Selection of a crystal by elastic constant C33 from crystals of four elements

One candidate at a time, SevenNet-l3i5 calculations in SevenNet 0.13.0 give the elastic constant C33 of 11 crystals of four elements, until one reaches 100 GPa within 7 GPa. The table lists the volume per atom of the candidates, taken from earlier calculations.

```
candidate           volume per atom (Å³)
CaZnCdO3 (P3m1)                    15.78
LiSiBS4 (I-4)                      18.59
SrAl2PbO6 (P4/mmm)                 11.23
Nb4BPTe2 (P-3m1)                   18.34
GaCu2Ag4Si (R-3m)                  15.87
HgSnPb4S6 (P-3m1)                  25.84
Zn3TeSeS (P3m1)                    24.45
ScTaFeRu (P4mm)                    15.50
Mg4TiSiO8 (P3m1)                   11.21
AlGa4InP6 (P3m1)                   21.75
YMg4NbO8 (I-4)                     14.69
```

In crystals of four elements, earlier results link a larger volume per atom mostly to a lower elastic constant C33. This trend guides which candidate comes next.

Nb4BPTe2 comes first and gives 245 GPa. To lower the result, HgSnPb4S6 is chosen for its larger volume per atom of 25.84 Å³. It gives 78 GPa. A straight line through the last two results puts the target at a volume per atom of about 24.85 Å³. Of those left, Zn3TeSeS comes nearest (24.45 Å³) and gives 102 GPa. This is within tolerance of the target, 100 GPa, so this crystal is the one sought. The search took three runs.